**Pressure required for a target minimum direct gap in La2TeS2 (I4/mmm)**

At which pressure does the minimum direct gap of La2TeS2 (I4/mmm) come to 0.874 eV, within 0.020 eV? Calculations with PBE+D3 in Quantum ESPRESSO answer this. Runs are possible at 0, 2, 4 and 6 GPa and at no other setting.

We start at 0 GPa, which gives 1.219 eV. The starting setting sat at the edge of what is available, and the value it produced is too high. That leaves only settings on one side. Running 4 GPa next gives 0.970 eV.

The straight line through the last two points crosses the target at about 5.5 GPa. Running at 6 GPa, the closest available setting, gives 0.862 eV. The value falls within the tolerance of the target, which completes the search in three runs.